Searching among crystals that contain zinc for a crystal with a target band gap

Target: a band gap of 4.59 eV, within 0.20 eV, among 13 crystals that contain zinc. Method: mBJ in VASP, one candidate per run. All calculations start from structures that were relaxed earlier with PBE. For every candidate, the mean atomic mass is known in advance:

```
candidate            mean atomic mass (u)
Zn2TeS (P6_3mc)                      72.6
ZnCd2Te3 (I-4m2)                    112.2
Mg2Zn5O7 (R3m)                       34.8
Mg2ZnO3 (Immm)                       27.0
Zn3Si2GeN6 (P31m)                    34.1
Zn4Se3S (Cm)                         66.3
ZnCdSe2 (R3m)                        83.9
Zn2P2O7 (C2/m)                       27.7
Mg3Zn2Cd3Se3S5 (Cm)                  58.6
ZnSe (zinc blende)                   72.2
MgZnAl4O8 (F-43m)                    23.3
TiZnO3 (R-3)                         32.2
ZnTeO4 (Pnma)                        42.8
```

A guide for the search comes from earlier results for crystals that contain zinc. Within this group, a higher mean atomic mass mostly goes with a smaller band gap.

Starting with Zn2TeS, the calculated band gap is 1.57 eV. Because the last result falls short of the target, MgZnAl4O8 is taken next for its lower mean atomic mass of 23.3 u. Its result is 6.05 eV. A straight line through the last two results puts the target at a mean atomic mass of about 39.4 u. Of the remaining candidates, ZnTeO4 comes nearest (42.8 u), and it gives 2.87 eV. The straight line through the two latest results reaches the target at a mean atomic mass near 32.3 u, so TiZnO3, at 32.2 u the nearest remaining choice, is calculated next. It gives 3.91 eV. A linear estimate from the last two results places the target near a mean atomic mass of 25.3 u. The closest remaining candidate is Mg2ZnO3, with 27.0 u, which yields 4.49 eV. That is within the tolerance, so this is the crystal the search was meant to find.